## Progress on adjusting pressure to bring the change in volume per atom of LiHgB2C2 (P-3m1) to a target value

At which pressure does LiHgB2C2 (P-3m1) reach a change in volume per atom of -2.5 %, within 0.3 %? We settle this with PBE+D4 calculations done in CP2K 2026.2. The calculations can be done at 2, 4, 6 and 8 GPa and at no other settings.

The search begins at 8 GPa, with a result of -8.1 %. The first run already used the setting at the end of the range, and its value came out too low. Only settings on one side remain, so the next run used 4 GPa, which gave -4.6 %. The last two runs define a straight line that crosses the target at about 1.6 GPa. At 2 GPa, the closest setting we can use, the result is -2.5 %. The value is within the tolerance, and we stopped the search at this point, after three runs in total.

Here is the full list of runs described in this section, in the order in which they were carried out.

| pressure (GPa) | change in volume (%) |
|---|---|
| 8 | -8.1 |
| 4 | -4.6 |
| 2 | -2.5 |